Using GPAW 26.7.0 with r2SCAN+D3(BJ), the band gap was computed candidate by candidate to find which of 13 crystals that contain tellurium comes to 1.02 eV within 0.05 eV. The geometries used here come from an earlier relaxation with r2SCAN.

Already available for all candidates is the mean atomic mass, as listed here.

| candidate | mean atomic mass (u) |
|---|---|
| Au2HgSiTe4 (I-42m) | 142 |
| Mg2AlAuTe4 (I-42m) | 98 |
| Zn2TeSe (P3m1) | 84 |
| HgCdTe2 (Cm) | 142 |
| ZnInBiTe (R3m) | 129 |
| HgCdTe2 (P4/mmm) | 142 |
| Zn2Cd4Te5Se (Pmm2) | 108 |
| Cu2HgSiTe4 (I-42m) | 108 |
| Cd2TeSe (Cm) | 108 |
| CdCu2SnTe4 (I-42m) | 109 |
| Zn2CdHg3Te6 (Cm) | 134 |
| HgZnTe2 (Cm) | 130 |
| ZnCd4HgTe6 (Pm) | 123 |

Earlier results for crystals that contain tellurium show that those with a higher mean atomic mass mostly have a smaller band gap. This trend guided the choice of candidates.

The first candidate is ZnInBiTe, with a calculated band gap of 0.00 eV. Below target. Next is Zn2TeSe, chosen for its lower mean atomic mass (84 u), with the result 1.00 eV. Because this result lies within the tolerance, this crystal is the one sought, identified after two runs.